Goal: a density of 10.006 g/cm³ for TiTaC2 (P2/m), within 0.006 g/cm³, set by strain along [001] under uniaxial stress. All runs are PET-OMAD-S calculations in UPET 0.3.1. Permitted settings for the runs are -1.5, -0.75, 0, +0.75 and +1.5 %. Intermediate values are not available.

A first calculation at 0 % yields 10.065 g/cm³. Stretching a crystal usually lowers its density. As the value is too high, +1.5 % is the next setting to try. It gives 10.003 g/cm³. The target is met within the tolerance, which ends the search.